Among 12 crystals of two elements, the aim is to find a crystal with a shear modulus of 60 GPa, within 6 GPa. Each candidate is calculated in turn, using optB88-vdW in VASP 6.6.1. The table below lists the volume per atom of each candidate, as known from earlier calculations.

```
candidate	volume per atom (Å³)
CS2 (rutile)	26.0
NbRe2 (I4/mmm)	16.1
Li2S (antifluorite)	15.5
ZrN (rock salt)	12.1
HfB (rock salt)	14.1
MgAg (CsCl type)	18.2
TlI (rock salt)	43.1
NbMo2 (I4/mmm)	16.5
TiMo (Cmmm)	15.8
SiGe (wurtzite)	21.8
NbIr3 (Cu3Au type)	15.3
Al3Co2 (P-3m1)	13.6
```

For crystals of two elements, a larger volume per atom has mostly been found together with a lower shear modulus in earlier results. The search uses this to decide which candidate to calculate next.

1. The first calculation, for ZrN, yields 149 GPa.
2. Since the result lies above the target, a crystal with a larger volume per atom is taken next: CS2, at 26.0 Å³, which gives 2 GPa.
3. A linear estimate based on the last two results points to a volume per atom of about 20.5 Å³, so SiGe, whose volume per atom of 21.8 Å³ is nearest among those left, is calculated next. It gives 56 GPa.

With this value the crystal meets the requirement, and no further candidates need to be calculated.